## Crystals of four elements: selection by longitudinal speed of sound

For 8 crystals of four elements, the question is which one reaches a longitudinal speed of sound of 3.803 km/s within 0.200 km/s. One candidate after another is calculated with PET-OMat-S, using UPET. The mean atomic mass is already known for every candidate and is listed below.

```
candidate    structure  mean atomic mass (u)
CoNi2PtSi2        P3m1                    71
Ti3Ta2NbC6        C2/m                    56
GaIn4SbAs4        Imm2                    95
ZrTi6C2N5           Cm                    34
Sc2Ga2InN5        R-3m                    41
Zn3Hg2Se3S2        R3m                    90
Al2Ga3SbAs4        R3m                    68
Hf2TiCrN4        P-3m1                    64
```

Guided by earlier results for crystals of four elements, in which a higher mean atomic mass mostly came with a lower longitudinal speed of sound, the search picks its candidates accordingly. Calculation begins with CoNi2PtSi2, which gives 5.349 km/s. Because the last result is too high, Zn3Hg2Se3S2 is chosen next for its higher mean atomic mass, 90 u. It yields 3.686 km/s. With this value inside the tolerance, the search is complete after two runs.